Matching a required net spin moment per atom within a set of films that contain iron

Calculations with PBEsol in Quantum ESPRESSO were run on one candidate at a time to find which of 11 films that contain iron had a net spin moment per atom of 1.61 μB, within 0.05 μB. Values of density of states near the Fermi level for each candidate, taken from earlier calculations, were as follows.

```
candidate        crystal structure                     film  DOS within 0.2 eV of the Fermi level (states/eV per atom)
FeCo5(001)                    P2/m                    6.0 Å                                                       1.03
MnAl2Fe(110)                P4/mmm                    8.1 Å                                                       0.89
MnFeNi2(100)                 I-4m2                    3.5 Å                                                       1.19
FeNi(11-20)                   R-3m                    7.4 Å                                                       1.02
AlFe3(110)                   Fm-3m                    8.0 Å                                                       0.92
Fe3Ni(010)                    Cmmm                    5.8 Å                                                       0.90
FeCu(11-20)                   R-3m                    7.4 Å                                                       0.85
FeCo4(110)                  I4/mmm                    3.5 Å                                                       1.27
MnFe2(001)                    Fmmm                    5.9 Å                                                       1.42
AlFeNi2(110)                     –   8 Å, Fe at the surface                                                       0.86
Fe3TeSe2(10-10)                  –  10 Å, Te at the surface                                                       1.15
```

For films that contain iron, earlier results indicated that net spin moment per atom mostly rose with density of states near the Fermi level, with a higher density of states near the Fermi level giving a larger net spin moment per atom. Candidates were chosen accordingly. The first candidate was MnFeNi2(100), with a net spin moment per atom of 2.10 μB. To bring the value down toward the target, FeNi(11-20) was taken next for its lower density of states near the Fermi level of 1.02 states/eV per atom. The result was 1.71 μB. Since the last result exceeded the target, AlFe3(110) was tried next, as its density of states near the Fermi level of 0.92 states/eV per atom was lower. It gave 1.63 μB. This crystal was within the tolerance of the target, and the search ended after three runs.